### Finding the biaxial strain in the (001) plane at which MgSn5O6 (P4mm) reaches a given density

At which biaxial strain in the (001) plane does the density of MgSn5O6 (P4mm) come to 5.62 g/cm³, to within 0.01 g/cm³? We answer this question with r2SCAN+D3(BJ) calculations in VASP 6.6.1. The search is restricted to the settings at which runs can be performed, namely -0.8, 0, +0.8 and +1.6 %.

Starting at 0 %, we obtain 5.71 g/cm³. Because stretching a crystal usually lowers its density, a result that is too high tells us on which side of the current setting to look. The next run uses +0.8 % and yields 5.66 g/cm³.

A linear estimate from the last two results places the target near +1.44 %. We therefore run at +1.6 %, the nearest setting available, and obtain 5.62 g/cm³. The result therefore meets the target within the tolerance. In total, three runs were needed.